Goal: a minimum direct gap of 0.48 eV for PbSe (rock salt), within 0.01 eV, set by biaxial strain in the (111) plane. All runs are G0W0@LDA calculations in ABINIT. Crystal structures were relaxed beforehand with PBE. The answer must come from runs at -1, 0, +1 and +2 %, since these are the only settings that can be computed.

The search begins at 0 %, with a result of 0.52 eV. The result exceeds the target. A second run at +1 %, to find the direction, gives 0.58 eV.

From a straight line through the last two points, the target lies near -0.7 %. At -1 %, the nearest setting, the result is 0.48 eV. The result lies within the tolerance, and no further runs are needed.

For reference, the runs described above are tabulated below in chronological order.

| strain (%) | minimum direct gap (eV) |
|---|---|
| 0 | 0.52 |
| 1 | 0.58 |
| -1 | 0.48 |